You wanted to know at which share of S replaced by Se CaS (rock salt) has a bulk modulus of 62 GPa, to within 1 GPa. I ran PBEsol in Quantum ESPRESSO 7.5 at several settings to find out. For the setting itself, the options are limited to 0, 25, 50, 75 and 100 %.

Starting at 100 %, the calculation gave 52 GPa. After the first result came back too low at an end of the range, the search could only go one way. 50 % was next in line and returned 56 GPa. Moving further in the same direction, to 0 %, gave 62 GPa. Since that falls inside the tolerance, no further runs were needed. In total it took three runs.